### Picking one of the films that contain silicon by its band gap

Among 11 films that contain silicon, find one with a band gap of 3.3 eV (tolerance 0.1 eV). Calculations: PBEsol in VASP, one candidate per run. Earlier calculations give the mean nearest-neighbour distance of each candidate:

| candidate | crystal structure | film | mean nearest-neighbour distance (Å) |
|---|---|---|---|
| SiO2(110) | rutile | 8.9 Å | 1.736 |
| NbWSi4(100) | C2/m | 16.0 Å | 2.583 |
| HfSiC2(11-20) | R3m | 11.5 Å | 1.932 |
| Ru2SiC(100) | P2_1 | 8.8 Å | 2.068 |
| SiGeO4(010) | Pmn2_1 | 8.7 Å | 1.790 |
| MoSi2(100) | I4/mmm | 6.4 Å | 2.527 |
| ZrSiC2(11-20) | P6_3mc | 8.2 Å | 1.926 |
| MgSiO3(100) | Pnma | 4.9 Å | 1.768 |
| Yb2SiC(001) | – | 8 Å, C at the surface | 2.284 |
| HfSiO4(100) | P4/nbm | 7.5 Å | 1.742 |
| TaVWSi6(110) | I4mm | 6.8 Å | 2.539 |

Earlier results for films that contain silicon show that a larger mean nearest-neighbour distance mostly goes with a smaller band gap, which guides the choice here. The first candidate is HfSiO4(100), with a band gap of 4.0 eV. Since the value is too high, the next candidate is ZrSiC2(11-20), whose mean nearest-neighbour distance is larger (1.926 Å). Result: 0.9 eV. A straight line through the last two results puts the target at a mean nearest-neighbour distance of about 1.784 Å. Closest among those left is SiGeO4(010) (1.790 Å), which gives 3.2 eV. This crystal fits, so the search stops.